Search over biaxial strain in the (001) plane for a target mean nearest-neighbour distance of Ba2Bi2O5 (P2_1/c)

The aim was to find the biaxial strain in the (001) plane at which the mean nearest-neighbour distance of Ba2Bi2O5 (P2_1/c) reached 2.2338 Å, within 0.0020 Å. This was answered with PBE calculations in VASP. No runs were possible between or beyond the listed settings, which were -2.4, -1.2, 0, +1.2 and +2.4 %.

The first run, at +1.2 %, gave 2.2439 Å. The result up to this point was too high, and stretching a crystal usually moves its atoms apart. The search therefore went on with 0 %, which gave 2.2343 Å. The result fell within the tolerance, and no further runs were needed.